Which of 12 crystals that contain sodium has an electronic permittivity of 2.170, within 0.100? The electronic permittivity is calculated with r2SCAN in the unnamed plane-wave code, one candidate at a time.

Earlier calculations already give the minimum direct gap of each candidate. The table below lists them.

```
candidate           minimum direct gap (eV)
NaZn2AlTe4 (I-42m)                    1.718
Na3VO4 (I-42m)                        4.508
K2Na3Br5 (I4/mmm)                     4.803
Na2PtO2 (Immm)                        2.302
KNa2SbS4 (I-42m)                      2.499
NaZr2BiO6 (R3)                        3.733
NaInS2 (Pna2_1)                       2.612
K2Na3Cl5 (I4/mmm)                     5.639
K2Na3I5 (I4/mmm)                      4.305
K2Na3F5 (I4/mmm)                      6.720
NaLiTe (P4/nmm)                       3.029
BaNa2SiTe4 (I-42m)                    1.387
```

In earlier results for crystals that contain sodium, those with a larger minimum direct gap mostly had a lower electronic permittivity. This rule shapes which candidate comes next.

1. First up is BaNa2SiTe4, with a result of 5.436.
2. The result is too high. The next pick is K2Na3Br5, with a larger minimum direct gap of 4.803 eV. It returns 2.588.
3. By a linear estimate, the target sits at a minimum direct gap of about 5.304 eV. The best match left is K2Na3Cl5, whose minimum direct gap is 5.639 eV. The calculation gives 2.333.
4. Drawing a straight line through the last two results suggests a minimum direct gap of about 6.173 eV. Next is K2Na3F5, which comes nearest with 6.720 eV. It returns 1.878.

The search ends here without a match. Judging by the results so far and the rule that guided the search, the wanted crystal should have a minimum direct gap between 5.639 eV and 6.720 eV. None of the untried candidates falls in that range. The closest result came from K2Na3Cl5, with 2.333.